Which pressure gives Mg (hcp) an elastic constant C11 of 73 GPa? A result within 1 GPa counts as a hit. Runs are made with PBEsol in VASP 6.6.1. Settings in between cannot be run. The allowed settings are 0, 0.5, 1 and 2 GPa.

The first setting tried is 0.5 GPa. It yields 70 GPa. Too low so far. A single run cannot show the direction. We therefore try 0 GPa, which gives 67 GPa. Draw a straight line through the last two results. It meets the target near 1.00 GPa. The closest setting we can use is 1 GPa, which gives 73 GPa. This value is close enough to the target. No further runs are needed.